# Looking through crystals of space group Pm for the right volume per atom

The task is to pick out, from 11 crystals of space group Pm, one with a volume per atom of 23.921 Å³ within 0.300 Å³. The candidates are calculated singly with rev-vdW-DF2 in VASP.

Here is the mean atomic mass of each candidate, which we already know:

```json
[
  {"candidate": "Sb3As5Se12", "mean atomic mass (u)": 84.4},
  {"candidate": "GeSnSeS", "mean atomic mass (u)": 75.6},
  {"candidate": "Zr2W2Te7Se", "mean atomic mass (u)": 126.9},
  {"candidate": "Ge2Sn2Se3S", "mean atomic mass (u)": 81.5},
  {"candidate": "Ge4S3O", "mean atomic mass (u)": 50.3},
  {"candidate": "Zr3WTe7Se", "mean atomic mass (u)": 119.1},
  {"candidate": "WMoSeS3", "mean atomic mass (u)": 75.8},
  {"candidate": "WMoTe2Se2", "mean atomic mass (u)": 115.5},
  {"candidate": "SnPb3Te2Se2", "mean atomic mass (u)": 144.2},
  {"candidate": "Pt2Mo2Te3Se4S", "mean atomic mass (u)": 109.4},
  {"candidate": "W3MoTeSe3S4", "mean atomic mass (u)": 95.0}
]
```

Among crystals of space group Pm, a higher mean atomic mass has mostly gone with a larger volume per atom in earlier results, so that is our guide here. Starting with Ge2Sn2Se3S, we get a volume per atom of 24.918 Å³. To bring the value down to the target, we chose a crystal with a lower mean atomic mass, namely GeSnSeS at 75.6 u. The result is 24.115 Å³. With that, we have found the crystal we wanted, and no further candidates need checking.